## Thickness of a film with (11-20) faces as a route to a target electron affinity in ZnHgO2 (P3m1)

For ZnHgO2 (P3m1), the aim is an electron affinity of 5.2 eV, within 0.1 eV, and the thickness of a film with (11-20) faces needed for it is sought through calculations with PBEsol in Quantum ESPRESSO 7.5. Runs could be performed at 5, 6.7, 8.3 and 10 Å and at no other settings.

Starting at 5 Å, the value obtained is 4.6 eV. With the first run placed at the extreme end of the range and its result too low, the search could only move in one direction. 6.7 Å was therefore tried next, giving 5.0 eV. The last step went the right way but not far enough, so the next run is at 8.3 Å, further on. It gives 5.2 eV. That result is within the tolerance, and no further runs were needed.